### Finding the pressure at which SiS2 (P3_221) reaches a target lattice parameter a

The question addressed here is the pressure needed for the lattice parameter a of SiS2 (P3_221) to reach 5.576 Å within 0.010 Å. It is answered by HISS calculations run in the unnamed code. Calculations are available only at 0, 1.5, 3 and 4.5 GPa.

The search starts at 1.5 GPa, where the result is 5.645 Å.

It is known that pressure usually shortens the lattice parameters. Given a result that is too high, the search continued with 3 GPa, which gave 5.576 Å.

This lies within the tolerance, and the search ends after two runs.